**Finding a crystal with a chosen bulk modulus among crystals of space group P-6m2**

Among 10 crystals of space group P-6m2, one with a bulk modulus of 40.8 GPa is wanted, to within 5.0 GPa. The bulk modulus is obtained for each candidate in turn with SevenNet-l3i5, using SevenNet 0.13.0.

Earlier calculations provide the mean nearest-neighbour distance of every candidate, as listed in the following table.

| candidate | mean nearest-neighbour distance (Å) |
|---|---|
| AlGaIn2S6 | 2.46 |
| Ni4SiSn | 2.39 |
| ZrCo6Si3Ge3 | 2.40 |
| Sr2NiCuAs2 | 2.70 |
| TaCo6W | 2.49 |
| In2CdSnO6 | 2.10 |
| Mg14AgSb | 3.11 |
| Ni4Si3Ge3 | 2.37 |
| Li2Zn2AgAu | 2.61 |
| Ti2Se2O | 2.33 |

The choice is guided by earlier results for crystals of space group P-6m2: within that group, those with a larger mean nearest-neighbour distance mostly show a lower bulk modulus.

1. First, Sr2NiCuAs2 is calculated, giving a bulk modulus of 58.9 GPa.
2. This is too high, so the next candidate has a larger mean nearest-neighbour distance: Mg14AgSb, with 3.11 Å. It gives 40.8 GPa.

The search therefore ends here, after two runs, with this crystal as the answer.